Biaxial strain in the (001) plane and the maximum zone-centre phonon frequency without LO shift of Ge2CO2 (I-4m2)

For Ge2CO2 (I-4m2), which biaxial strain in the (001) plane gives a maximum zone-centre phonon frequency without LO shift of 782.87 cm⁻¹ within 1.00 cm⁻¹? Calculations with PBE+D3(BJ) in VASP 6.6.1 decide. Given: calculations can be carried out at -0.5, 0, +0.5 and +1 % and at no intermediate or further setting.

Starting at 0 %: 774.56 cm⁻¹.

The result falls short of the target. To find the direction, a second run is made at -0.5 %, giving 782.45 cm⁻¹. That meets the target of 782.87 cm⁻¹ within the tolerance, so no further run is needed.